We searched for the share of Ir replaced by Rh that brought the density of Ir (fcc) to 21.539 g/cm³, within 0.500 g/cm³, using PBEsol calculations in GPAW. The available settings were 0, 25, 50, 75 and 100 %, and no runs were made at other values.

The search began with a run at 100 % and a result of 12.539 g/cm³. The opening run sat at one end of the range of settings, and its result was too low. That left settings on one side only, and the run at 75 % that followed gave 15.159 g/cm³. From the last two runs, a linear estimate placed the target near 14 %. We used the closest available setting, 25 %, and obtained 20.268 g/cm³. Going further in the same direction, we ran the calculation at 0 % and obtained 22.755 g/cm³. The search ended without a match. Between 0 % and 25 %, which are neighbours among the available settings, the result crossed 21.539 g/cm³, yet neither value was close enough. Of the two, 0 % was closer with 22.755 g/cm³. Interpolating linearly gave an estimate of about 12 %.